The aim is the biaxial strain in the (001) plane that brings the volume per atom of BaZr2PbO6 (Pmm2) to 15.252 Å³, within 0.030 Å³. Calculations with PW91 in SIESTA 5.4.2 answer this. The accessible settings are limited to 0, +1, +2 and +3 %.

Starting at +2 %, the result is 15.467 Å³. 0 % is chosen next because the value is too high and stretching a crystal usually gives it more volume. It gives 15.066 Å³.

A straight line through the last two runs reaches the target at about +0.9 %. The nearest available setting, +1 %, gives 15.257 Å³. This is within tolerance of the target, and the search ends.

All runs described above are listed below in the order in which they were performed.

| strain (%) | volume per atom (Å³) |
|---|---|
| 2 | 15.467 |
| 0 | 15.066 |
| 1 | 15.257 |